Finding the thickness of a film with (001) faces that gives TiTa2C3 (Immm) a chosen density of states near the Fermi level

This part searches for a value of the thickness of a film with (001) faces that brings the density of states near the Fermi level of TiTa2C3 (Immm) to 0.323 states/eV per atom. Results within 0.006 states/eV per atom count as a match. The method is r2SCAN, and the program is VASP. The crystal structures had been relaxed with PBE before these calculations. Runs are possible only at the following settings: 4.7, 9.4, 14.1 and 18.8 Å.

At 18.8 Å, the first run gives 0.305 states/eV per atom.

The first result, taken at the outermost setting, was under the target. The search can only move one way from there, so 14.1 Å followed, giving 0.306 states/eV per atom.

The last step was in the right direction. More of the same change is needed. The run at 9.4 Å gives 0.320 states/eV per atom.

This value is close enough to 0.323 states/eV per atom. No further runs are needed.